Calculations with PBEsol in the unnamed plane-wave code are used to find the share of As replaced by P at which the lattice parameter c of GaAlAs2 (Cm) is 6.676 Å, within 0.010 Å. Within the present scheme, calculations are possible exclusively at 0, 33.3, 50, 83.3 and 100 %.

The initial run is made at 33.3 % and yields 6.853 Å.

As the result is too high and its dependence on the setting is not yet known, a second run follows at 0 %, which yields 6.941 Å.

As the previous step increased the distance from the target, the next run is made at 50 %, on the opposite side, with the result 6.809 Å.

Since the last step moved towards the target without reaching it, the setting is advanced further, to 83.3 %, where the value is 6.725 Å.

The last step went in the right direction but not far enough. The next run, at 100 %, further along, gives 6.682 Å.

With this result inside the tolerance, the search ends.

All runs discussed in this section are summarised in the table below, in the order of execution.

```
share replaced (%)	c (Å)
33.3	6.853
0	6.941
50	6.809
83.3	6.725
100	6.682
```